I now ask what biaxial strain in the (11-20) plane brings the volume per atom of Zr5Sb4 (P6_3/mcm) to 20.70 Å³, allowing a tolerance of 0.04 Å³. To find out, I carried out a series of PET-OMAD-S calculations in UPET. The available data are limited to the settings -3, -2, -1 and 0 %.

A first calculation at 0 % yields 21.51 Å³. It is known that stretching a crystal usually gives it more volume. With the current value too high, this points me towards -1 %, where the result is 21.23 Å³. From the last two runs, a linear estimate puts the target at roughly -2.9 %. At -3 %, the nearest available setting, the result is 20.70 Å³. The result falls within the tolerance, and three runs were enough to reach it.